**Matching a required effective hole mass within crystals that contain oxygen**

Which of 9 crystals that contain oxygen has an effective hole mass of 0.54 mₑ, within 0.04 mₑ? We calculate the effective hole mass one candidate at a time with PBEsol+D3(BJ) in GPAW 26.7.0.

The candidates and their band gap, as obtained in earlier calculations, are:

| candidate | band gap (eV) |
|---|---|
| Na3ClO (Pm-3m) | 2.22 |
| ZnSnO2 (I4mm) | 1.28 |
| LiGaO2 (R-3m) | 3.94 |
| MgO (rock salt) | 4.89 |
| AlInCu2O4 (P2/m) | 1.12 |
| Na3Li5O4 (P-43m) | 3.56 |
| LiAlO2 (R-3m) | 6.47 |
| Cu2O (Pn-3m) | 0.59 |
| Li2CdGeO4 (C2/m) | 2.04 |

The choice of the next candidate follows a trend seen in earlier results for crystals that contain oxygen: a larger band gap mostly accompanies a larger effective hole mass. The first candidate is Cu2O, with an effective hole mass of 0.32 mₑ. Since the value lies below the target, we choose ZnSnO2, a crystal with a larger band gap (1.28 eV). It returns 0.54 mₑ. After two runs, this crystal is identified as the one sought.